Our task is to find the share of Ni replaced by Pt for which the lattice parameter a of Ni (hcp) comes to 2.4722 Å, allowing a deviation of 0.0010 Å. The calculations are done with PBEsol in VASP 6.6.1. The calculations can only be run at the following settings: 0, 2.78, 4.17 and 6.25 %.

Our first calculation is at 0 %. The result is 2.4440 Å. We started at the edge of the range of settings. That result was too low, which left only the settings on one side as candidates. Of these, 2.78 % came next, with a result of 2.4585 Å. The last two runs define a straight line, and it meets the target at about 5.4 %. Since 6.25 % is the nearest setting we can use, we run there and find 2.4716 Å. This result meets the target within the tolerance, so we stopped the search at this point.